We ask which of 13 films with (100) faces that contain tungsten has a surface energy of 3.38 J/m², within 0.10 J/m², and calculate the surface energy one candidate at a time with PET-OMAD-S in UPET.

From earlier calculations, the mean nearest-neighbour distance of each candidate is known:

```
candidate      crystal structure    film  mean nearest-neighbour distance (Å)
W6Mo(100)                   C2/m   9.0 Å                                2.597
W3Si4Ge2(100)               C2/m   6.0 Å                                2.425
WMoSi4(100)                 C2/m   3.9 Å                                2.546
HfWO4(100)                  P2_1   9.8 Å                                1.991
W5Mo2(100)                  Fmmm   4.8 Å                                2.560
NbW2(100)                 I4/mmm   4.8 Å                                2.650
NbW(100)                    Cmmm   9.7 Å                                2.694
RuWO4(100)                  Cmmm  13.6 Å                                1.913
NbWSi4(100)                 C2/m  12.0 Å                                2.584
CoWP(100)                   Pnma   5.8 Å                                2.252
WO3(100)                  P4/ncc   8.0 Å                                1.781
Ta2WMo2(100)                C2/m  19.4 Å                                2.673
NbWMoSi6(100)               Fmm2   9.1 Å                                2.551
```

Among films with (100) faces that contain tungsten, a larger mean nearest-neighbour distance mostly goes with a higher surface energy, according to earlier results. The search uses this to pick the next candidate. The search starts with NbWMoSi6(100) and yields 2.14 J/m². Too low. The next candidate, Ta2WMo2(100), has a larger mean nearest-neighbour distance (2.673 Å) and yields 3.11 J/m². The value falls short, so we move to NbW(100), with a larger mean nearest-neighbour distance of 2.694 Å. It returns 3.32 J/m². It is the crystal the search is after, so no further candidate is checked.